# Pressure and the band gap of Ti2SnPbO6 (P4/mmm)

Problem: determine the pressure that gives Ti2SnPbO6 (P4/mmm) a band gap of 2.324 eV ± 0.007 eV. Method: GLLB-SC, as run in GPAW. The crystal structures were relaxed beforehand with PBEsol. Runs can be carried out at 0, 3, 6 and 9 GPa, and at no other setting.

At 0 GPa, the starting point, the result is 2.365 eV. An extreme setting was used first, and the value it produced is above the target. Because no setting lies further out, the search proceeds inward to 3 GPa, which gives 2.323 eV. Since this value is within the tolerance, no further run is needed. In total, the search took two runs.